To find a crystal among 12 films with (110) faces whose ionisation energy is 5.34 eV, within 0.10 eV, we run PBEsol calculations in Quantum ESPRESSO for one candidate at a time.

The following table gives the mean nearest-neighbour distance of the candidates, as found in earlier calculations.

```
candidate      crystal structure    film  mean nearest-neighbour distance (Å)
Cd2As2O7(110)               C2/m  16.4 Å                               1.8085
ZrSiO4(110)             I4_1/amd   9.4 Å                               1.7194
HfTiO4(110)             I4_1/amd   7.1 Å                               1.8660
Ge2N2O(110)               Cmc2_1  14.8 Å                               1.7820
AlP(110)             zinc blende   7.7 Å                               2.3333
K2SiF6(110)                Fm-3m   8.6 Å                               1.9397
CaTe(110)              rock salt   8.9 Å                               3.0464
CsCl(110)              CsCl type   5.7 Å                               3.4162
GaInP2(110)                I-42d   6.0 Å                               2.3794
Pb5TeS4(110)                I4/m  13.4 Å                               2.7704
InN(110)             zinc blende   3.5 Å                               2.0420
InAlN2(110)                I-42d   5.0 Å                               1.8900
```

The choice is guided by a trend seen in earlier results for films with (110) faces: a larger mean nearest-neighbour distance mostly comes with a lower ionisation energy.

For Ge2N2O(110), the first candidate, the result is 6.64 eV. The result is too high. Following the rule of thumb, we pick AlP(110), which has a larger mean nearest-neighbour distance of 2.3333 Å, and obtain 5.78 eV. Joining the two most recent results by a straight line, the target should lie at a mean nearest-neighbour distance of roughly 2.6154 Å. We therefore try Pb5TeS4(110) (2.7704 Å) and obtain 4.33 eV. A straight line through the last two results puts the target at a mean nearest-neighbour distance of about 2.4659 Å. Of the remaining candidates, GaInP2(110) comes nearest with 2.3794 Å, and it gives 5.33 eV. This crystal is the one we were looking for, found after four runs.